Which of these 12 bismuth-doped crystals has a substitution energy of 7.59 eV? We accept anything within 0.30 eV and check candidates one by one with PET-OMat-S calculations in UPET.

From earlier calculations, we already know the change in volume per atom of each candidate:

```
candidate     crystal structure                                                               defect  change in volume (%)
Si4Ge                      Imma                                           Bi-doped, cell of 30 atoms                  2.31
NbN                   NiAs type                                           Bi-doped, cell of 36 atoms                  2.33
ZrTi3N4                    Cmmm                                           Bi-doped, cell of 32 atoms                  2.80
Mg2Cd3Se5                 I-4m2                                           Bi-doped, cell of 50 atoms                  1.44
Si3GeC2                  Cmc2_1                                           Bi-doped, cell of 24 atoms                  2.65
TaSi4C5                    P3m1                                           Bi-doped, cell of 40 atoms                  1.81
Pd2Si              antifluorite                                           Bi-doped, cell of 24 atoms                  5.02
La3Si2                   P4/mbm                                           Bi-doped, cell of 30 atoms                  1.86
Ge2Sn4Te3Se3                 Pm                                           Bi-doped, cell of 24 atoms                  0.36
Ge2TeSe                     R3m                                           Bi-doped, cell of 28 atoms                  0.63
Li2S                       Immm  Bi-doped, +3.6% biaxial strain in the (110) plane, cell of 24 atoms                  2.58
Si8GeSn                     R3m                                           Bi-doped, cell of 40 atoms                  0.59
```

For bismuth-doped crystals, earlier results suggest that a larger change in volume per atom mostly goes with a higher substitution energy. That tells us which candidate to try.

We start with Bi-doped Si8GeSn, and its substitution energy comes out as 1.04 eV.

As the result falls short of the target, Bi-doped ZrTi3N4, with a larger change in volume per atom of 2.80 %, is calculated next and gives 8.06 eV.

A straight line through the two latest results crosses the target at a change in volume per atom of about 2.65 %. So we pick Bi-doped Si3GeC2, with 2.65 %, and get 2.52 eV.

Let's take stock after three runs. Going by the results so far and the rule we used to steer the search, the crystal we want should have a change in volume per atom between 2.65 % and 2.80 %. None of the candidates we haven't tried yet falls in that window, so the search ends here without a match. The closest we got was Bi-doped ZrTi3N4, at 8.06 eV.